Search for a target density of states near the Fermi level among crystals that contain aluminium

Aim: find which of 11 crystals that contain aluminium reaches a density of states near the Fermi level of 0.280 states/eV per atom, give or take 0.008 states/eV per atom. Method r2SCAN+D4, program VASP 6.6.1, one crystal at a time. The geometries come from an earlier relaxation with r2SCAN.

The mean atomic mass is already known for every candidate:

```
candidate,structure,mean atomic mass (u)
AlCu,P-1,45.26
AlGa2Sb3,C2/m,88.62
Al2Au2C3,R3m,69.13
Al3AsN2,I-4m2,30.65
Al3Cu2Ag,P2/m,52.65
AlCu3,Pmmn,54.41
InAlSb2,Amm2,96.33
AlCu,WC type,45.26
Al3Ag2,P-3m1,59.34
AlCu,C2/m,45.26
Al5Hg,P-6m2,55.92
```

My choice follows earlier results for crystals that contain aluminium, in which a higher mean atomic mass mostly came with a higher density of states near the Fermi level.

The first crystal I calculate is AlCu (P-1), with a density of states near the Fermi level of 0.201 states/eV per atom. Too low, so next a crystal with a higher mean atomic mass: Al3Ag2, at 59.34 u. It gives 0.275 states/eV per atom. It matches 0.280 states/eV per atom within the tolerance, so this is the crystal I wanted.